Finding a crystal with a given effective electron mass among crystals that contain arsenic

Among 12 crystals that contain arsenic, which one has an effective electron mass close to 0.319 mₑ? We accept anything within 0.030 mₑ. Each run is an mBJ calculation in VASP 6.6.1. One point on the geometry. The structures come from an earlier relaxation with PBEsol. The table below lists the minimum direct gap for each candidate. These values come from earlier calculations.

```
candidate          minimum direct gap (eV)
Al4Ga2Sb3As3 (Cm)                     1.06
Al4As3P (Amm2)                        2.15
GaIn2BAs4 (I-4)                       1.25
NaLiAs2Se4 (Cm)                       0.74
AlGaInAs3 (P3m1)                      1.05
MgZnAs2O7 (C2)                        4.63
AlAsO4 (P3_221)                       6.50
BAsO4 (I-4)                           7.16
Li2MgPbAsPO8 (P3)                     6.13
CaMgZn4As4 (P2/m)                     0.94
MgHgAs2O7 (C2)                        3.52
Ga2In2SbAs3 (Pm)                      0.33
```

Earlier results for crystals that contain arsenic show a trend. Those with a larger minimum direct gap mostly have a larger effective electron mass. We use this to guide the choice.

We calculate Ga2In2SbAs3 first and get 0.045 mₑ.

The result is too low, so the next minimum direct gap should be larger. MgHgAs2O7 has 3.52 eV. It gives 0.434 mₑ.

Fit a line through the two latest results. It suggests a minimum direct gap of roughly 2.58 eV. Among the rest, Al4As3P is closest with 2.15 eV. That gives 0.340 mₑ.

That is close enough to the target. This crystal is the one, and it took three runs to find.